For SrLi2TaNbO7 (I4mm), we look for the strain along [001] under uniaxial stress at which the density comes to 5.825 g/cm³, within 0.006 g/cm³. Each run is a calculation with PBEsol in VASP. Calculations are available only at the following settings: -3, -2, -1 and 0 %.

At 0 %, the first calculation gives 5.745 g/cm³. The value so far is too low. Since stretching a crystal usually lowers its density, the next setting should lie on the side this indicates, so we try -1 %. It gives 5.786 g/cm³. From a straight line through the two most recent results, the target lies at about -2.0 %. So the next run is at -2 %, the nearest available setting. It gives 5.828 g/cm³. This meets the target. At -2 % the value is 5.828 g/cm³, and the search took three runs.